How the biaxial strain in the (0001) plane sets the in-plane stress of Si3Ge (P3m1)

Our target is an in-plane stress of -3.6 GPa for Si3Ge (P3m1), within 0.3 GPa, and the setting to vary is the biaxial strain in the (0001) plane. Each run is an AM05 calculation in VASP. Any answer has to come from a short list, since runs are available at -1.6, -0.8, +0.8 and +1.6 % and nowhere in between.

We begin at +1.6 %, which yields 3.2 GPa.

Because more stretching needs more tensile stress, a value that is too high points towards +0.8 %. Running that setting yields 1.7 GPa.

A straight line through the last two runs reaches the target at about -2.03 %. The nearest available setting is -1.6 %, which gives -3.6 GPa.

That lies within the tolerance, and no further runs are needed.

Here, for completeness, are all the calculations in the order they were done.

```
strain (%)  in-plane stress (GPa)
1.6                           3.2
0.8                           1.7
-1.6                         -3.6
```